Using HISS in the unnamed code, we search 9 films that contain sulfur for one with an electron affinity of 4.20 eV, allowing a deviation of 0.04 eV. Candidates are calculated one at a time. Note the two steps: the structures were relaxed with HSE06, and the properties were calculated afterwards with a different method.

The band gap of each candidate is known from earlier calculations and is listed below.

```
candidate	crystal structure	film	band gap (eV)
Ag2GeTeS2(010)	Imm2	5.9 Å	1.608
InAg2BS4(100)	I-4	5.5 Å	2.542
Ag3AsS4(100)	Pmn2_1	15.5 Å	2.686
AlAgHg2S4(100)	I-42m	11.5 Å	2.708
Cu2SiS3(110)	Cmc2_1	10.9 Å	2.981
ZnAlPS(11-20)	R3m	9.6 Å	2.873
Zn2Cd2SeS3(11-20)	R3m	8.0 Å	3.223
BaTiS4(001)	C2/c	5.6 Å	3.029
Bi2SO2(001)	Pnnm	5.7 Å	1.270
```

In earlier results for films that contain sulfur, the band gap and the electron affinity mostly move in opposite directions, so a larger band gap points to a smaller electron affinity. This guides the choice.

A first calculation for Bi2SO2(001) gives 4.46 eV. Since the result is above the target, we look for a larger band gap. InAg2BS4(100), at 2.542 eV, gives 3.71 eV. From a linear estimate, a band gap of about 1.711 eV should hit the target. Of the remaining crystals, Ag2GeTeS2(010) is closest at 1.608 eV, and its result is 4.23 eV. That is close enough to 4.20 eV, and the search among the crystals is complete.